What biaxial strain in the (001) plane gives ScZr3Si4 (Imm2) the density we are after

Our target is a density of 5.005 g/cm³ for ScZr3Si4 (Imm2), within 0.010 g/cm³, and the setting to vary is the biaxial strain in the (001) plane. Each run is a MACE-MPA-0 calculation in MACE. The choice is limited, as the calculations can be carried out only at 0, +1, +2 and +3 %.

A first calculation at 0 % comes out at 5.084 g/cm³. Because stretching a crystal usually lowers its density, a value that is too high points towards +2 %. Running that setting yields 4.919 g/cm³. Drawing a straight line through the two most recent results puts the target near +1.0 %. We run at +1 %, the closest setting on offer, and get 5.000 g/cm³. This falls within the tolerance of the target, and the search ends after three runs.